This section follows a search for the strain along [001] under uniaxial stress that gives KF (rock salt) a volume per atom of 18.77 Å³, within 0.02 Å³, the volume per atom being calculated with PBEsol in Quantum ESPRESSO 7.5. Runs are possible at no settings other than -2, -1, 0, +1 and +2 %, so the question can be answered only to within the spacing of this set.

A first calculation at 0 % yields 18.53 Å³. It is known that stretching a crystal usually gives it more volume. With the current value too low, this fixes the side on which the search must continue, and the run with +2 % returned 18.77 Å³. The run at +2 % gives 18.77 Å³, which lies within the tolerance, so +2 % is the answer.